Finding a crystal with a given mean nearest-neighbour distance among crystals of three elements

Target mean nearest-neighbour distance 1.80 Å, tolerance 0.03 Å, among 13 crystals of three elements. Calculations one candidate at a time, PBEsol in VASP 6.6.1. The mean atomic mass is already known for each candidate:

| candidate | mean atomic mass (u) |
|---|---|
| Co5NiSi3 (Amm2) | 48.62 |
| Li3SbO4 (Pmn2_1) | 25.82 |
| Ti2MoN3 (P-3m1) | 38.95 |
| MnCrB8 (P2/m) | 19.34 |
| Ta2NiO6 (P4_2/mnm) | 57.40 |
| ZrRu3C (Pm-3m) | 81.29 |
| Mg5HgO6 (Cmmm) | 34.84 |
| CaZn9Co2 (P6/mmm) | 62.20 |
| Co3Ni3Cu2 (P4mm) | 60.00 |
| BaSrF4 (P4/mmm) | 50.16 |
| Zn6SeS5 (P31m) | 52.63 |
| Ti3AlN (Pm-3m) | 36.92 |
| CsLiCl2 (P4/nmm) | 52.69 |

Guide for the search: in crystals of three elements, earlier results pair a higher mean atomic mass mostly with a larger mean nearest-neighbour distance.

The first candidate, Ti3AlN, gives 2.21 Å.

A lower mean atomic mass should lower the result. Candidate Li3SbO4 (25.82 u) gives 1.92 Å.

The last two results, joined by a straight line, place the target near a mean atomic mass of 21.23 u. Of the remaining candidates, MnCrB8 (19.34 u) is closest. Result 1.78 Å.

That matches the target within tolerance. The search ends with this crystal.